# A target minimum optical phonon frequency: choosing among crystals with the wurtzite structure

We look for a minimum optical phonon frequency of 38.0 cm⁻¹, within 2.0 cm⁻¹, among 12 crystals with the wurtzite structure, calculating one candidate at a time with SevenNet-l3i5 in SevenNet. This table lists the known mean atomic mass of each candidate.

```
candidate  mean atomic mass (u)
InN                        64.4
AlN                        20.5
InSb                      118.3
CuCl                       49.5
CdTe                      120.0
InAs                       94.9
GaAs                       72.3
GaSb                       95.7
CdO                        64.2
InP                        72.9
WN                         98.9
HgTe                      164.1
```

We can use a trend from earlier results: in crystals with the wurtzite structure, a higher mean atomic mass usually comes with a lower minimum optical phonon frequency.

We start with InSb. Its minimum optical phonon frequency comes out as 25.5 cm⁻¹. That is too low, so the next crystal should have a lower mean atomic mass: WN, with 98.9 u. It gives 37.2 cm⁻¹. So this is the crystal we wanted, found after two runs.